Which isotropic strain yields a pressure of -17.1 GPa (within 0.9 GPa) for WSi2 (I4/mmm)? We answer with PBEsol calculations in the unnamed plane-wave code. The set of possible settings consists of -3, -2.5, -2, -1.5, -0.5, +0.5, +1, +1.5, +2, +2.5 and +3 % and nothing in between.

The first run, at +0.5 %, gives -3.4 GPa. The current result is too high. We use the fact that compressing the lattice raises the pressure and choose +2.5 % as the next setting. This run gives -14.6 GPa. Through the last two results, a straight line hits the target near +2.95 %. At +3 %, the nearest setting we can use, we get -16.9 GPa. We accept this result, since it falls within the tolerance around the target -17.1 GPa. The search ends after three runs.